# Selection of a crystal with a target band gap from crystals that contain magnesium

Calculations with PBEsol in CP2K 2026.2 are used to identify which of 13 crystals that contain magnesium has a band gap of 2.713 eV, within 0.100 eV. The candidates are treated one at a time. The calculations were performed on structures relaxed beforehand with PBE.

The following table gives the mean atomic mass of every candidate, which is known in advance.

| candidate | mean atomic mass (u) |
|---|---|
| MgSnO2 (Imma) | 44 |
| BaMgC2O6 (R-3c) | 28 |
| MgZn4Cd3O8 (P3m1) | 47 |
| BaSrMgWO6 (F-43m) | 53 |
| Mg2TiSiO6 (R3) | 22 |
| MgZnSe2 (P4/mmm) | 62 |
| Sr2MgReO6 (Fm-3m) | 48 |
| MgCd2Se3 (P6_3mc) | 81 |
| LaMgGa (P-62m) | 78 |
| MgNb2S6 (P4_2/mnm) | 45 |
| Mg4Si2GeSnN8 (P1) | 29 |
| MgMnSeO (Cm) | 44 |
| MgZnGe2O6 (R3) | 33 |

Within crystals that contain magnesium, earlier results show a smaller band gap mostly accompanying a higher mean atomic mass, which guides the selection. The search begins with MgSnO2, which gives 1.710 eV. With the value too low, Mg4Si2GeSnN8 is chosen next for its lower mean atomic mass of 29 u. Its result is 2.648 eV. Having reached the target after two runs, the search ends with this crystal.